The aim is to find the biaxial strain in the (0001) plane at which the strain normal to the plane of Zr5CuPb3 (P6_3/mcm) reaches 0.75 %, within 0.08 %. This is determined with MACE-MPA-0 calculations in MACE. Runs are available at -1, -0.5, +0.5 and +1 % and at no intermediate or further settings.

A first run at +1 % results in -0.73 %. So far the result is too low. From physics, a crystal that is stretched in a plane usually gets thinner across it. Accordingly, -0.5 % was run next, and it gave 0.39 %. A linear estimate based on the last two runs gives -0.98 %. This is rounded to the nearest available setting, -1 %, which gives 0.79 %. This is sufficiently close to the target of 0.75 %, so the search ends after three runs.